**Tuning the mean nearest-neighbour distance of CdPbTe2 (P3m1) through the pressure**

To find the pressure at which CdPbTe2 (P3m1) attains a mean nearest-neighbour distance of 2.8261 Å, within 0.0020 Å, we performed a series of LDA calculations with GPAW 26.7.0. Since runs are possible only at 0, 0.5, 1, 1.5 and 2 GPa, the answer is restricted to these values.

We began at 2 GPa, where the calculation yields 2.7908 Å. It is known that pressure usually brings the atoms closer together. As the current result was too low, this pointed to 1.5 GPa as the next setting, and the run there gave 2.8005 Å.

The straight line defined by the last two results crosses the target at approximately 0.18 GPa, so the next run was made at 0 GPa, the nearest available setting. It yields 2.8333 Å. A straight line through the last two results reaches the target at about 0.33 GPa. The nearest available setting is 0.5 GPa, which gives 2.8216 Å. The target of 2.8261 Å falls between the results obtained at 0 GPa and 0.5 GPa, which are neighbours among the available settings. Neither result is within the tolerance, however, and the search therefore found no setting. The closest is 0.5 GPa, which gave 2.8216 Å, while linear interpolation puts the crossing at about 0.31 GPa.